## A screen of films that contain aluminium for a given ionisation energy

Target: an ionisation energy of 6.23 eV ± 0.04 eV, sought among 10 films that contain aluminium. Each candidate is a separate r2SCAN calculation in GPAW. All structures were relaxed with PBE in an earlier step, and were not relaxed again for these calculations. Previous calculations supply the band gap of each candidate, shown in the table that follows.

| candidate | crystal structure | film | band gap (eV) |
|---|---|---|---|
| Al5As2P3(100) | Imm2 | 5.9 Å | 0.58 |
| CsAlBr4(100) | Pnma | 12.6 Å | 5.08 |
| AlGa2N3(010) | Imm2 | 9.5 Å | 2.43 |
| AlGa2P2N(100) | Imm2 | 7.3 Å | 0.77 |
| Al2GaAs3(100) | Imm2 | 10.2 Å | 1.14 |
| AlGa4P5(100) | I-4 | 17.4 Å | 1.42 |
| AlGa2In3As3P3(10-10) | P31m | 12.3 Å | 1.39 |
| AlP(11-20) | wurtzite | 3.9 Å | 2.56 |
| Al2Ga2InAs5(010) | Cm | 8.2 Å | 1.47 |
| AlGaInAs3(010) | – | 10 Å, As at the surface | 1.09 |

The choice was guided by earlier results for films that contain aluminium: where the band gap is larger, the ionisation energy is mostly higher as well. A first calculation for AlGaInAs3(010) returns 5.24 eV. Too low. Moving to a larger band gap, the search takes AlP(11-20), at 2.56 eV, which returns 6.22 eV. This crystal meets the target within the tolerance, and the search finished after two runs.